# The strain along [0001] under uniaxial stress at which B2SbAs (R3m) reaches the wanted elastic constant C33

You wanted to know what strain along [0001] under uniaxial stress brings the elastic constant C33 of B2SbAs (R3m) to 279.54 GPa, give or take 1.00 GPa. I ran PBEsol calculations in Quantum ESPRESSO to find out. Bear in mind that the only settings available for runs are -0.75, 0, +0.75 and +1.5 %.

To begin with I did a run at 0 % and got 287.84 GPa. That is above the target. To see which way the value moves, a second run was needed, and at -0.75 % it gave 295.00 GPa. Fitting a straight line to the last two runs points to about +0.87 %. The run at +0.75 %, as close to that as the settings allow, gave 280.14 GPa. That falls within the tolerance, so no further runs were needed.

In case it's useful, here is the full set of runs, in the order they were done.

\begin{tabular}{lr}
\hline
strain (\%) & C33 (GPa) \\
\hline
0 & 287.84 \\
-0.75 & 295.00 \\
0.75 & 280.14 \\
\hline
\end{tabular}